### Finding the strain along [11-20] under uniaxial stress that gives ScAlN2 (R-3m) the wanted mean nearest-neighbour distance

We looked for the strain along [11-20] under uniaxial stress at which the mean nearest-neighbour distance of ScAlN2 (R-3m) comes to 2.0862 Å, give or take 0.0020 Å. All runs were done with PBEsol in the unnamed code. Keep in mind that results exist only at 0, +1, +2 and +3 %.

The search begins at 0 %, with a result of 2.1100 Å. An extreme setting was tried first. The value there is too high. Only one direction is left open. Setting +2 % is run next. It yields 2.0867 Å. That counts as a match for the target, and the search ends here after two runs.